### Tuning the lattice parameter a of CdTe (zinc blende) by share of Cd replaced by Nb

The question is at which share of Cd replaced by Nb the lattice parameter a of CdTe (zinc blende) comes to 6.662 Å to within 0.002 Å. It is answered by calculations with MACE-MPA-0 in MACE. Only the settings 0, 6.25, 12.5 and 25 % are available for the calculations.

The first run is made at 25 % and gives 6.689 Å. The first run used an end setting of the range and its result was too high, so only settings on one side remain. The next is 6.25 %, which gives 6.661 Å. That lies within the tolerance, and no further runs are needed. Interpolated between neighbouring runs, exactly 6.662 Å falls at about 6.92 %.